Among 8 crystals that contain copper, the aim was to find one with a density of 7.654 g/cm³ within 0.200 g/cm³. The density was calculated for one candidate at a time with r2SCAN in VASP 6.6.1. Known values of the mean atomic mass for all candidates were as follows.

```
candidate,structure,mean atomic mass (u)
Cu3AuSn4,C2/m,107.8
VZnCu2S4,I-4,46.5
HfCoCu2Se4,I-42m,85.0
Cu5PdSn2,Pmm2,82.7
AlCu2Au,Heusler,87.8
Al2Cu5Ag,R-3m,59.9
Li6GaCu,P-6m2,21.9
CuPb2TeO6,I4/m,70.2
```

Among crystals that contain copper, earlier results showed that the density was mostly higher where the mean atomic mass was higher, and candidates were chosen accordingly.

1. For Cu3AuSn4, the first crystal calculated, the result was 9.079 g/cm³.
2. The value was above the target. A crystal with a lower mean atomic mass, AlCu2Au at 87.8 u, was calculated next and yielded 10.625 g/cm³.
3. The result of AlCu2Au did not follow the expected trend and moved away from the target. This indicated that the mean atomic mass did not account for everything, and the search proceeded. Since the value exceeded the target, the next candidate had a lower mean atomic mass. This was Al2Cu5Ag (59.9 u), which gave 7.719 g/cm³.

This matched the target of 7.654 g/cm³ within the tolerance, so this crystal was the one being looked for.